# Finding a wanted electron affinity within single layers that contain chlorine

The aim was to find which of 10 single layers that contain chlorine had an electron affinity of 4.118 eV, within 0.100 eV. The electron affinity was calculated for one candidate at a time with HSEsol in VASP 6.6.1. The calculations used structures relaxed beforehand with PBEsol.

Values of band gap for all candidates were available from earlier calculations and are tabulated below.

| candidate | band gap (eV) |
|---|---|
| BiCl3 | 4.309 |
| CaCdCl4 | 5.559 |
| GaCl3 | 5.462 |
| NiCl2 | 3.887 |
| KBiCl4 | 3.585 |
| AlClO | 7.387 |
| ScCl3 | 5.465 |
| CdGeBr2Cl4 | 3.460 |
| MgCl2 | 7.437 |
| CdGeCl6 | 4.047 |

The search drew on earlier results for single layers that contain chlorine, in which a larger band gap mostly coincided with a smaller electron affinity. The search began with CdGeBr2Cl4, which gave 4.827 eV. Above target, so the search moved to a larger band gap: CdGeCl6 (4.047 eV) gave 4.651 eV. Linear estimate of the band gap at the target: about 5.825 eV. Nearest remaining candidate: CaCdCl4 (5.559 eV). Result: 3.426 eV. A straight line through the two latest results set the target near a band gap of 4.705 eV, so BiCl3, at 4.309 eV, was calculated next. It gave 4.129 eV. This crystal met the target, so the search stopped here.